## Matching a target surface energy within films that contain gallium

This brief looks among 15 films that contain gallium for one with a surface energy of 1.99 J/m², with a tolerance of 0.06 J/m². Runs use PBEsol in VASP, one candidate at a time. The table below lists the mean nearest-neighbour distance of every candidate, taken from earlier calculations.

| candidate | crystal structure | film | mean nearest-neighbour distance (Å) |
|---|---|---|---|
| Al2Ga3As5(100) | I-4m2 | 4.0 Å | 2.399 |
| GaAlAs2(11-20) | R3m | 10.0 Å | 2.440 |
| Al2GaInSb4(11-20) | R3m | 11.0 Å | 2.672 |
| GaP(001) | rock salt | 10.2 Å | 2.473 |
| Ga4InP5(11-20) | R3m | 7.8 Å | 2.350 |
| AlGa2As2N(100) | Imm2 | 3.7 Å | 2.133 |
| AlGa2In2As5(100) | Imm2 | 8.2 Å | 2.484 |
| GaAgO2(11-20) | R-3m | 7.5 Å | 1.948 |
| Ga2SbP(11-20) | P3m1 | 8.1 Å | 2.404 |
| AlGa2N3(010) | Imm2 | 18.9 Å | 1.896 |
| Al2GaAs3(010) | Imm2 | 6.0 Å | 2.450 |
| GaNi3(111) | Cu3Au type | 6.1 Å | 2.453 |
| Ga5As3P2(010) | Cm | 7.9 Å | 2.374 |
| ScGaO3(001) | Pnma | 5.0 Å | 1.929 |
| GaInO3(0001) | R-3 | 4.7 Å | 1.994 |

Guide for the choice: in earlier results for films that contain gallium, crystals with a larger mean nearest-neighbour distance have mostly had a lower surface energy.

I start with GaInO3(0001), which gives 1.29 J/m². Below the target, so the next candidate should have a smaller mean nearest-neighbour distance. ScGaO3(001), at 1.929 Å, gives 1.49 J/m². Too low. I pick AlGa2N3(010), with a smaller mean nearest-neighbour distance of 1.896 Å, and get 1.96 J/m². This is the crystal I was looking for, so the search ends here.